### Setting the strain normal to the plane of ZrHf2Si3N8 (P1) through the biaxial strain in the (010) plane

At which biaxial strain in the (010) plane does the strain normal to the plane of ZrHf2Si3N8 (P1) come to -1.52 %, within 0.10 %? I answered this with calculations using PBEsol in VASP. Only -2, -1, +1 and +2 % can be used as settings.

The first run, at -2 %, gives 1.44 %.

I found the value to be too high. As a crystal that is stretched in a plane usually gets thinner across it, the next setting to try was +1 %, and it gave -0.72 %.

A straight line through the last two runs reaches the target at about +2.1 %. The nearest available setting is +2 %, which gives -1.46 %.

This falls within the tolerance, which ends the search after three runs.